Worked example: searching crystals that contain nitrogen for a given band gap

The task is to find, among 13 crystals that contain nitrogen, a crystal whose band gap is 3.039 eV within 0.200 eV. Each candidate is computed in turn with HSE06 in VASP 6.6.1. Before these calculations, all structures were relaxed with a different method, PBE. The mean atomic mass of each candidate is already known and listed below.

| candidate | structure | mean atomic mass (u) |
|---|---|---|
| EuSnN2 | P3m1 | 75 |
| AlIn3N4 | R3m | 53 |
| RbHfCuN2 | P-4m2 | 71 |
| YAl2BN4 | Pm | 26 |
| Al4P3N | Amm2 | 27 |
| YSc2N3 | Immm | 37 |
| ScAl2GaN4 | P3m1 | 28 |
| MgSiN2 | Pna2_1 | 20 |
| TiWCN | P3m1 | 64 |
| EuGeN2 | P3m1 | 63 |
| ZnSnN2 | P3m1 | 53 |
| TaNbN2 | Pc | 75 |
| Y2Al5BN8 | P3m1 | 27 |

For crystals that contain nitrogen, a higher mean atomic mass mostly goes with a smaller band gap, as earlier results show. We use this to choose.

1. To start, we take MgSiN2, which gives 5.340 eV.
2. Too high, then. Next is AlIn3N4, whose mean atomic mass of 53 u is higher, and it yields 1.027 eV.
3. Next, a linear estimate gives a mean atomic mass of about 38 u, and YSc2N3, with 37 u, is the closest candidate left. It gives 0.973 eV.
4. Here the rule of thumb fails: YSc2N3 lies further from the target, so more than mean atomic mass matters. The search proceeds. To bring the value up, the next candidate has a lower mean atomic mass: YAl2BN4 (26 u). It returns 3.127 eV.

With this crystal the search ends after four runs.